Search over biaxial strain in the (001) plane for a given density of Sr3ZrTi2O9 (P4/mmm)

This part of the data set records a search for the biaxial strain in the (001) plane that brings the density of Sr3ZrTi2O9 (P4/mmm) to 4.82 g/cm³, to within 0.01 g/cm³, using calculations with MACE-MPA-0 in MACE 0.3.16. Calculations in this data set can be run only at 0, +0.8, +1.6 and +2.4 %, and no intermediate settings are available.

At 0 %, the starting point, the calculation yields 5.00 g/cm³. The result up to here was too high. Given that stretching a crystal usually lowers its density, the appropriate next setting was +0.8 %, and it gave 4.94 g/cm³. A linear estimate from the last two runs places the target near +2.40 %, so the next run is made at the nearest available setting, +2.4 %. It yields 4.83 g/cm³. With this the search was complete, since the result is within the tolerance.

The following table records each of the runs described above, kept in the order in which they were made.

| strain (%) | density (g/cm³) |
|---|---|
| 0 | 5.00 |
| 0.8 | 4.94 |
| 2.4 | 4.83 |